Problem: find a crystal among 11 crystals that contain carbon with a mean nearest-neighbour distance of 2.5916 Å, within 0.0300 Å. Method: calculate the mean nearest-neighbour distance with PBE in Quantum ESPRESSO 7.5, candidate by candidate. The mean atomic mass of every candidate is already known and is listed below.

| candidate | structure | mean atomic mass (u) |
|---|---|---|
| Zr3SiC4 | P6_3mc | 43.73 |
| Ge2Pb3C | I-4m2 | 129.81 |
| Hf2Ti3C5 | R-3m | 56.06 |
| Si9SnC2 | P3 | 32.96 |
| ZnCdC2O6 | R-3 | 29.78 |
| Ga2CO | P3m1 | 41.86 |
| Hf2Ti3C2N3 | R3m | 56.66 |
| HfTi3WC5 | R3m | 56.60 |
| Ta3Nb3C4N2 | Pm | 74.80 |
| LiCNO | Cm | 12.24 |
| HfTi3CN3 | R3m | 47.02 |

Earlier results for crystals that contain carbon show that those with a higher mean atomic mass mostly have a larger mean nearest-neighbour distance. This guides the choice.

We begin with HfTi3CN3. Its mean nearest-neighbour distance comes out as 2.1620 Å.

This is too low, so the next candidate should have a higher mean atomic mass: Hf2Ti3C2N3, with 56.66 u. It gives 2.1887 Å.

The result is below the target. We therefore turn to a crystal with a higher mean atomic mass, namely Ta3Nb3C4N2 (74.80 u), and obtain 2.1239 Å.

Contrary to expectation, the result for Ta3Nb3C4N2 lies further from the target. The mean atomic mass is only a rough guide, and we continue. Since the value is too low, we choose Ge2Pb3C, whose mean atomic mass is higher, at 129.81 u. Its result is 2.5920 Å.

Since this result lies within the tolerance, this crystal is the one sought.